Suppose we need the lattice parameter a of TaSiSnC (Pmm2) to be 2.939 Å, to within 0.006 Å. At which pressure does that happen? Calculations with PBEsol in SIESTA 5.4.2 can tell us. Before you choose, check which settings are available. The calculations exist only for 0, 5, 10 and 20 GPa.

Starting at 10 GPa, the result is 2.912 Å. So far the value is too low. Since pressure usually shortens the lattice parameters, the next setting should lie on the side this points to, so we try 0 GPa. It gives 2.977 Å. From the last two runs, a linear estimate puts the target at roughly 5.8 GPa. We take 5 GPa, the nearest available setting, and obtain 2.942 Å. Here the result matches the target of 2.939 Å within the tolerance, and the search ends.